At which biaxial strain in the (0001) plane does the density of InN (wurtzite) come to 6.755 g/cm³, to within 0.010 g/cm³? This is answered here by PET-OMat-S calculations using UPET 0.3.1. Runs are limited to the following settings: -1.2, 0, +1.2 and +2.4 %.

A first calculation is made at +1.2 %, with the result 6.549 g/cm³. Because stretching a crystal usually lowers its density, a value that is too low indicates on which side the search should continue. Accordingly, -1.2 % is tried next, and 6.750 g/cm³ is obtained. The target of 6.755 g/cm³ is thus reached within the tolerance, and the search ends here.